GeO2 (P4_12_12): band gap controlled by share of Ge replaced by Si

Which share of Ge replaced by Si gives GeO2 (P4_12_12) a band gap of 4.59 eV, to within 0.10 eV? PBE runs in VASP settle this. Only the settings 0, 25, 50, 75 and 100 % are available for runs.

A first run at 50 % yields 4.22 eV. Too low. With one run the direction is unknown, so a second run is made at 0 %. It gives 3.25 eV.

Drawing a straight line through the last two results puts the target near 69 %. The run at 75 %, the nearest setting, gives 4.65 eV. The result is close enough to 4.59 eV, and the search is complete after three runs.